**Searching crystals of space group P4/mmm for a wanted Debye temperature**

Among 11 crystals of space group P4/mmm, we are looking for one whose Debye temperature is 315.99 K, to within 10.00 K. Each candidate is calculated in turn with PBEsol in the unnamed code.

The mean atomic mass of the candidates is already available and is listed here.

| candidate | mean atomic mass (u) |
|---|---|
| Ta2Al5Pt | 86.5 |
| Ca3HgO4 | 48.1 |
| NbWSi4 | 64.8 |
| VMo7 | 90.3 |
| TiAlMo2 | 66.7 |
| Ti5Ni3 | 51.9 |
| NbMo5 | 95.4 |
| InAuSn2 | 137.3 |
| HfZn2Ge | 95.5 |
| NbMoSi4 | 50.2 |
| YScCu2 | 65.2 |

When choosing among crystals of space group P4/mmm, it helps that a higher mean atomic mass has mostly gone with a lower Debye temperature in earlier results for such crystals. We let this guide the search.

First up is Ta2Al5Pt. Its Debye temperature is 348.94 K. Too high. The next candidate should have a higher mean atomic mass, so we pick VMo7, with 90.3 u, and get 471.43 K. Here the rule of thumb did not hold, since VMo7 moved the result away from the target. The mean atomic mass is only part of the picture, and the search continues. We are too high, which points to a crystal with a higher mean atomic mass. With 95.5 u, HfZn2Ge fits, and it gives 322.96 K. This crystal matches the target of 315.99 K, so the search ends after three runs.